The question was what biaxial strain in the (0001) plane brings the Fermi velocity of TiSe2 (CdI2 type) to 4.643 ×10⁵ m/s, give or take 0.040 ×10⁵ m/s. I searched for the answer with PBE+D3(BJ) in GPAW 26.7.0. Of all the settings, only -3.6, -2.4, -1.2 and 0 % are open to me for runs.

The first calculation was at 0 %. It came out at 4.187 ×10⁵ m/s. The value from my first run was too low, and that run had used the last setting available in that direction. That left one side only, so I tried −2.4 % and got 4.650 ×10⁵ m/s. Close enough to the target, so I stopped here.